# Screening crystals that contain gallium for a target elastic constant C12

The aim is to find which of 10 crystals that contain gallium has an elastic constant C12 of 48.55 GPa, to within 6.00 GPa. The elastic constant C12 is calculated for one candidate at a time with r2SCAN in the unnamed code.

Earlier calculations give the following volume per atom for the candidates:

| candidate | structure | volume per atom (Å³) |
|---|---|---|
| GaAgO2 | R-3m | 11.97 |
| ScGa2InO6 | P-3m1 | 11.25 |
| Ti2GaNi2P | R3m | 14.26 |
| GaPd5P | P4/mmm | 14.75 |
| AlGa3Sb4 | P-4m2 | 28.99 |
| Ga5AsP4 | I-4 | 20.72 |
| MgGaInO4 | R3m | 11.61 |
| YAlGaInO6 | R3 | 10.66 |
| GaInCdSe4 | I-4 | 27.45 |
| GaIn5N6 | P31m | 14.80 |

The choice is guided by earlier results for crystals that contain gallium: in these, the elastic constant C12 is mostly lower where the volume per atom is larger. First, GaIn5N6 is calculated: 113.61 GPa. The result exceeds the target, so a crystal with a larger volume per atom is needed. GaInCdSe4, with 27.45 Å³, gives 27.22 GPa. The value is below the target. The next candidate has a smaller volume per atom: Ga5AsP4, at 20.72 Å³, which gives 47.10 GPa. That matches the target of 48.55 GPa, and the search stops after three runs.